### Controlling the band gap of AlGaIn2O6 (R3) by biaxial strain in the (0001) plane

At what biaxial strain in the (0001) plane does the band gap of AlGaIn2O6 (R3) reach 1.63 eV within 0.02 eV? Runs with WC in SIESTA settle this. Structural relaxation preceded these calculations and used PBE. Calculations are available only at -1.6, -0.8, 0, +0.8 and +1.6 %, so the answer must be chosen from these settings.

A first calculation at 0 % yields 1.72 eV. The result lies above the target, but one run cannot tell which way the setting should move. A run at +0.8 % gives 1.62 eV. The target of 1.63 eV is thereby reached within the tolerance, after two runs in total.